Finding the share of Si replaced by Sn that gives SiGe (zinc blende) a chosen Poisson's ratio

In this search, the setting that changes is the share of Si replaced by Sn, and the goal is a Poisson's ratio of 0.2233 for SiGe (zinc blende), within 0.0006. All runs use LDA in CP2K. The calculations can only be carried out at a fixed set of settings, namely 0, 25, 50, 75 and 100 %.

At 25 %, the starting point, the result is 0.2163. This falls short of the target. One result alone cannot tell us the direction to go, so we try 0 % next and get 0.2085. If the result changed in a straight line, the target would lie at about 47 %. The run at 50 %, the nearest available setting, gives 0.2218. That was a move in the right direction, though it fell short. Going further, to 75 %, gives 0.2250. The target of 0.2233 falls in the gap between two neighbouring settings, 50 % and 75 %. Both results stay outside the tolerance, so no setting qualifies. The best available is 50 %, giving 0.2218, while a straight-line estimate between the two points to about 62 %.

For reference, all the runs mentioned so far are collected here in the order they were made.

| share replaced (%) | Poisson's ratio |
|---|---|
| 25 | 0.2163 |
| 0 | 0.2085 |
| 50 | 0.2218 |
| 75 | 0.2250 |